Looking through crystals that contain cadmium for the right band gap

We have 14 crystals that contain cadmium and want one whose band gap is 0.92 eV, give or take 0.10 eV. The band gap is calculated with WC in FLEUR MaX-R8.1, one candidate at a time. All geometries come from an earlier relaxation with PBE.

For guidance we have the mean atomic mass of all candidates, as follows:

```
candidate   structure  mean atomic mass (u)
ZnIn4CdO8       F-43m                    55
CdF2         fluorite                    50
CdSe         wurtzite                    96
CaCdF4         P4/mmm                    38
Sc2CdO4        spinel                    38
CdCu6Cl8        Fm-3m                    52
CdSnTe2          R-3m                   122
Cd2SeS         Pmn2_1                    84
Mg8ZnCdO10       R-3m                    27
Cd4Te3Se         P3m1                   114
CdTe           P3_221                   120
La2CdPb          Amm2                   149
MgCdTe2           R3m                    98
MgCdTeS          P3m1                    74
```

Previous calculations on crystals that contain cadmium show a pattern: where the mean atomic mass is higher, the band gap is mostly smaller. This steers our choice.

First up is MgCdTeS, with a band gap of 0.53 eV. That is too low, so we moved to a crystal with a lower mean atomic mass: ZnIn4CdO8, at 55 u. It gives 0.90 eV. So this is the crystal we were looking for, and the search ends after two runs.